**Picking out one of the crystals of two elements by its mean nearest-neighbour distance**

Which of 10 crystals of two elements has a mean nearest-neighbour distance of 2.558 Å, within 0.040 Å? We calculate the mean nearest-neighbour distance with LDA in SIESTA, one candidate at a time. We already know the mean atomic mass of every candidate, as the table shows.

```
candidate  structure  mean atomic mass (u)
ZnO         P4_2/mmc                    41
SiO2        P4_2/mnm                    20
NiS        rock salt                    45
ScAu2         I4/mmm                   146
MoN        NiAs type                    55
Al2O3           C2/m                    20
TaPt          P4/mmm                   188
TiGe       rock salt                    60
GaSb            Pa-3                    96
MgO           P6_3mc                    20
```

Earlier results for crystals of two elements show that those with a higher mean atomic mass mostly have a larger mean nearest-neighbour distance. We use this to guide the choice.

1. The first candidate is MoN. It gives 2.153 Å.
2. We need a higher value, so we choose ScAu2, with a higher mean atomic mass of 146 u. Its result is 2.815 Å.
3. Linear estimate: a mean atomic mass of about 111 u. Among the remaining crystals, GaSb (96 u) comes nearest, and its result is 2.633 Å.
4. The last two results, on a straight line, place the target at a mean atomic mass near 75 u. TiGe lies closest with 60 u and gives 2.547 Å.

This is the crystal we are looking for, so the search stops here.